### Screening crystals that contain palladium for a crystal with a given maximum atomic spin moment

Using PBEsol in FLEUR MaX-R8.1, we calculate the maximum atomic spin moment of 12 crystals that contain palladium one by one until a value of 2.785 μB, within 0.100 μB, turns up. The table below lists the density of states near the Fermi level for each candidate, taken from earlier calculations.

| candidate | structure | DOS within 0.2 eV of the Fermi level (states/eV per atom) |
|---|---|---|
| MnCo2Ni4Pd | Pmm2 | 1.522 |
| CoNiPd | I4mm | 1.248 |
| FePd | P4/mmm | 0.624 |
| FeNiPdPt | Pmmm | 0.851 |
| FeCo2Pd | Pmmm | 0.955 |
| Ni3PdPt4 | P4mm | 1.534 |
| Co3Pd2RuSi3 | Amm2 | 0.877 |
| Fe2PdPt | P3m1 | 1.015 |
| Ni2PdPt | C2/m | 1.490 |
| MnCuPd2 | Heusler | 0.268 |
| FeCo2Pd2 | R3m | 0.970 |
| Ni3Pd | P-6m2 | 2.016 |

Earlier results for crystals that contain palladium show that those with a higher density of states near the Fermi level mostly have a smaller maximum atomic spin moment. We use this to guide the choice.

The calculation for FeNiPdPt, our first candidate, gives a maximum atomic spin moment of 3.168 μB. That result is too high, so a crystal with a higher density of states near the Fermi level comes next: Fe2PdPt, whose density of states near the Fermi level is 1.015 states/eV per atom. It gives 2.841 μB. The result is close enough to 2.785 μB, so we have found the crystal we were after.